## Biaxial strain in the (001) plane as a means to set the minimum direct gap of InCu7O4 (C2/m)

This section finds the biaxial strain in the (001) plane at which InCu7O4 (C2/m) has a minimum direct gap of 0.619 eV, within 0.007 eV. The runs use PBEsol in GPAW. The geometry of each crystal was relaxed beforehand, using PBE. Values can be obtained at -1, -0.5, 0, +0.5 and +1 %, but not in between.

The search starts at -1 %. This gives 0.553 eV. Too low a result at the end of the range leaves only one direction open. The first run gave such a result. The next run therefore uses 0 %. It yields 0.634 eV. The target lies between the results at -1 % and 0 %. So the next run is at -0.5 %, between the two. It gives 0.600 eV. No setting meets the target of 0.619 eV. It lies between the results for -0.5 % and 0 %, which are neighbours. Both miss the tolerance. The nearest result is 0.634 eV, from 0 %. Linear interpolation puts the target at about -0.22 %.